# Target volume per atom of HfAu2 (I4/mmm) via control of pressure

The question is at which pressure the volume per atom of HfAu2 (I4/mmm) equals 17.698 Å³, to within 0.040 Å³. It is answered by PBEsol calculations carried out in GPAW. Runs are available only at the following settings: 0, 2, 4 and 8 GPa.

The initial calculation at 0 GPa yields 18.084 Å³. The current result is too high. It is known that pressure lowers the volume per atom. Accordingly, 2 GPa is chosen next. Result: 17.884 Å³. A straight line through the two most recent results crosses the target at approximately 3.9 GPa. Calculated at 4 GPa: 17.698 Å³. The result agrees with the target of 17.698 Å³ within the tolerance. The search is complete after three runs.